Let's find the pressure at which the lattice parameter a of HfSnO4 (Cmmm) hits 6.83 Å, within 0.01 Å. We use CP2K with PBE for each run. Keep in mind that runs are possible only at 0, 2.5, 5 and 7.5 GPa, and at no other setting.

At 7.5 GPa, our first calculation comes out at 6.73 Å. The value so far is too low. We know that pressure usually shortens the lattice parameters, so the next setting should be on the side this points to. That is 5 GPa, and it gives 6.76 Å. From the last two runs, a linear estimate says about -0.8 GPa. We go to 0 GPa, as close as we can get, and the result is 6.83 Å. This one is on target: 0 GPa gives 6.83 Å. In all, we needed three runs.